Sought: the biaxial strain in the (0001) plane that brings the density of GaInAsN (R3m) to 5.786 g/cm³, within 0.020 g/cm³. Each run uses PBE in VASP. The available settings are -1.2, 0, +1.2 and +2.4 %. No other setting can be run.

Starting at 0 %, the result is 5.737 g/cm³.

It is known that stretching a crystal usually lowers its density. Because the current value is too low, the next run used -1.2 % and obtained 5.814 g/cm³. Between the adjacent settings -1.2 % and 0 % the result crosses 5.786 g/cm³, but neither lands within the tolerance, so no available setting fits. The nearest result is 5.814 g/cm³, from -1.2 %. A straight line through both results meets the target at roughly -0.8 %.